For 14 crystals that contain antimony, the question is which one reaches a band gap of 2.56 eV within 0.09 eV. One candidate after another is calculated with HSE06@PBE, using GPAW. The geometries come from an earlier relaxation with PBE+D3(BJ).

Each candidate's mean atomic mass, known beforehand, is given in the following table.

| candidate | mean atomic mass (u) |
|---|---|
| BiSb3Te5Se (Cm) | 129.12 |
| SbSeS (C2/m) | 77.60 |
| Bi2SbAsTe5Se (Pm) | 133.16 |
| Bi4Sb4Te6SeS5 (Pm) | 116.39 |
| InBi2SbTe3Se3 (Cm) | 127.43 |
| Sb2S3 (R-3m) | 67.94 |
| InSbS3 (R3m) | 66.55 |
| SbAsI6 (R3) | 119.76 |
| InSbTeSe2 (R3m) | 104.42 |
| SbAsSeSI2 (Pm) | 93.59 |
| BiSbSe2I2 (Pmn2_1) | 123.75 |
| SbOF (Pna2_1) | 52.25 |
| NbSbCl8 (P2) | 49.83 |
| SbAsTe2S (R3m) | 96.79 |

Among crystals that contain antimony, a higher mean atomic mass has mostly gone with a smaller band gap in earlier results. The choice of candidate follows this.

First in line is InSbTeSe2. Its calculated band gap is 0.49 eV. Too low a result leads to NbSbCl8, a candidate with a lower mean atomic mass (49.83 u). The calculation gives 2.58 eV. The result matches the target of 2.56 eV within the tolerance, so this is the crystal that was looked for.